Finding the pressure that gives Li7AuO4 (R-3m) the wanted effective hole mass

Here we search for the pressure that gives Li7AuO4 (R-3m) an effective hole mass of 1.903 mₑ, within 0.030 mₑ. Each run is a calculation with PBE in SIESTA. For this question, the runs are limited to 0, 4, 8 and 16 GPa. Other settings cannot be computed here.

The first run, at 16 GPa, gives 1.706 mₑ. Here is what we know so far: the first run used the end of the range, and its value is too low. The remaining settings all lie on one side of it. Trying 4 GPa next, we get 2.056 mₑ. A linear estimate based on the last two runs points to about 9.2 GPa. At 8 GPa, the nearest available setting, the result is 1.905 mₑ. This falls within the tolerance, so the search is finished.

Here are all the runs from this walkthrough, shown in the order we ran them.

```
pressure (GPa),hole mass (mₑ)
16,1.706
4,2.056
8,1.905
```